## Mg2GeO4 (spinel): the pressure required for a specified lattice parameter a

Calculations with PET-OMat-S in UPET were used to establish the pressure at which Mg2GeO4 (spinel) attained a lattice parameter a of 8.27 Å, with a tolerance of 0.01 Å. The grid of settings comprised 0, 3, 6 and 9 GPa only.

The first run, at 0 GPa, gave 8.35 Å. The run so far had given a value that was too high. The next setting, 6 GPa, was taken on the side indicated because pressure usually shortens the lattice parameters. It yielded 8.25 Å. With the target between the values obtained at 0 GPa and 6 GPa, a run at the intermediate setting 3 GPa was performed, yielding 8.30 Å. Between 3 GPa and 6 GPa, two adjacent settings, the results enclosed the target of 8.27 Å, but neither came within the tolerance. The closer of the two was 6 GPa, which gave 8.25 Å. By linear interpolation, the target would be reached at about 4.8 GPa.